Runs with PBEsol in GPAW determine at which biaxial strain in the (0001) plane the density of TaNb4P5 (P-6m2) comes to 7.46 g/cm³, within 0.02 g/cm³. Calculations can be run at -2, -1, 0, +1 and +2 % only.

The search starts at +2 %, with a result of 7.37 g/cm³.

So far the result is too low, and because stretching a crystal usually lowers its density, the search moves to +1 %: 7.46 g/cm³. The result is within the tolerance, and the search stops.